The aim is to find, among 16 crystals of three elements, one with a volume per atom of 17.6 Å³ (tolerance 0.4 Å³). Each candidate is calculated in turn with LDA in SIESTA.

Mean atomic mass is available for all candidates beforehand:

| candidate | structure | mean atomic mass (u) |
|---|---|---|
| WMo2S6 | P-6m2 | 63.12 |
| KNO3 | Pnma | 20.22 |
| HgCdSe2 | P4/mmm | 117.74 |
| Sb4Se3S3 | P2/m | 82.01 |
| LiIn2Ir | Heusler | 107.20 |
| Ag3PtSn4 | P2/m | 124.19 |
| ZrZnIr2 | Heusler | 135.26 |
| TiMoN | R3m | 52.61 |
| ZnSnO2 | P4/nmm | 54.02 |
| CaZn3O4 | I-42m | 37.53 |
| CdSO4 | Cmcm | 34.74 |
| NiSn3P4 | I-42m | 67.34 |
| Li3PS4 | I-42m | 22.50 |
| Sr3PbO4 | I4mm | 66.76 |
| AlBAs2 | P-3m1 | 46.91 |
| LiAlAg2 | Heusler | 62.42 |

Earlier results for crystals of three elements show that those with a higher mean atomic mass mostly have a larger volume per atom. That guides the choice here.

1. I started with CdSO4. Result: 11.7 Å³.
2. Below target, so the next candidate has a higher mean atomic mass: Sb4Se3S3 at 82.01 u. It gives 25.3 Å³.
3. From a straight-line estimate the target should lie at a mean atomic mass of about 55.25 u. Next is ZnSnO2 (54.02 u), giving 16.2 Å³.
4. A straight line through the last two results puts the target at a mean atomic mass of about 58.33 u. The closest remaining candidate is LiAlAg2 (62.42 u), which gives 14.8 Å³.
5. LiAlAg2 goes the wrong way relative to the trend. Mean atomic mass alone does not decide the outcome. Since the value is too low, a higher mean atomic mass is needed. NiSn3P4, with 67.34 u, gives 22.4 Å³.
6. That is above target. Next is WMo2S6, with a lower mean atomic mass of 63.12 u. Result: 17.4 Å³.

This crystal meets the target within the tolerance. Total: six runs.